**Which of the crystals that contain niobium has the shear modulus we are after**

Here is the search for a shear modulus of 150.6 GPa, within 4.0 GPa, among 10 crystals that contain niobium. Each candidate was calculated in turn with PET-OMAD-S in UPET. The table below collects the formation energy of the candidates from earlier calculations.

```
candidate           formation energy (eV/atom)
Ta2Nb2V3N7 (C2/m)                      −1.1670
TiTaNb2C2 (P3m1)                       −0.6164
ScNbSi2Te8 (Cm)                        −0.3736
TaNbP2 (Cm)                            −1.0675
Zr2TaNbN4 (P2_1/m)                     −1.6377
NbSi3Ge2C2 (Cm)                         0.0477
Nb4CN3 (P4/mmm)                        −1.0497
TaNbN (P3m1)                           −0.9675
Ti2Nb2PdSi3 (Pmmm)                     −0.5708
NbRe2 (CdI2 type)                      −0.0314
```

Among crystals that contain niobium, a higher formation energy has mostly gone with a lower shear modulus in earlier results. That steered which candidate I picked next.

I started with TiTaNb2C2, which gave 72.5 GPa. The value was below the target. Going to a lower formation energy meant Zr2TaNbN4, at −1.6377 eV/atom, which gave 149.4 GPa. This one fits, and the search ended after two runs.